This section determines the pressure at which the density of TaMo7 (C2/m) reaches 11.7 g/cm³, within 0.1 g/cm³. The answer is obtained from r2SCAN calculations in GPAW. The available runs are restricted to the settings 0, 4, 8 and 16 GPa.

The first run, at 0 GPa, gives 11.1 g/cm³. As the current value is too low and pressure raises the density, the search moves to 4 GPa. The result there is 11.3 g/cm³.

The last step brought the result closer without reaching the target. A further step to 8 GPa gives 11.4 g/cm³. A straight line through the last two runs reaches the target at about 20.0 GPa. The nearest available setting is 16 GPa, which gives 11.7 g/cm³. The result agrees with the target of 11.7 g/cm³ within the tolerance, so no further run is needed.

All calculations are collected in the following table, in order of execution.

| pressure (GPa) | density (g/cm³) |
|---|---|
| 0 | 11.1 |
| 4 | 11.3 |
| 8 | 11.4 |
| 16 | 11.7 |